This search asks which of 12 films with (11-20) faces has a surface energy of 0.522 J/m², within 0.050 J/m². We calculate the surface energy with PET-MAD-S 1.6 in UPET, one candidate at a time. Earlier calculations supply these values of the mean nearest-neighbour distance for the candidates:

```
candidate,crystal structure,film,mean nearest-neighbour distance (Å)
Mg3HgTe3S(11-20),P3m1,8.9 Å,2.63
SrCaCu2Sb2(11-20),P-3m1,4.5 Å,2.65
NaS(11-20),P6_3/mmc,4.5 Å,2.43
Sn2Pb3SeS4(11-20),R3m,8.5 Å,2.68
ScAlN2(11-20),P-6m2,3.5 Å,1.94
Mg2TeS(11-20),P3m1,10.7 Å,2.53
Sr2N(11-20),R-3m,9.6 Å,2.42
CaAlAs(11-20),P3m1,7.9 Å,2.64
GePb2C(11-20),R3m,4.0 Å,2.32
LiNbO3(11-20),R3c,10.3 Å,1.87
GaInN2(11-20),P3m1,6.7 Å,1.94
GeSn4Te4Se(11-20),R3m,6.5 Å,2.80
```

Among films with (11-20) faces, a larger mean nearest-neighbour distance mostly goes with a lower surface energy, according to earlier results. The search uses this to pick candidates.

The search begins with GeSn4Te4Se(11-20), which gives 0.396 J/m². The result falls short of the target. We pick Sn2Pb3SeS4(11-20), with a smaller mean nearest-neighbour distance of 2.68 Å, and obtain 0.194 J/m². The result for Sn2Pb3SeS4(11-20) moves away from the target, against the rule of thumb, so the mean nearest-neighbour distance is not all that counts. Since the value is too low, we move to a smaller mean nearest-neighbour distance and calculate NaS(11-20) (2.43 Å), which yields 0.436 J/m². From a straight line through the last two points, the target lies at a mean nearest-neighbour distance near 2.34 Å. The nearest remaining crystal, GePb2C(11-20) at 2.32 Å, returns 0.510 J/m². That matches the target of 0.522 J/m² within the tolerance, and the search ends after four runs.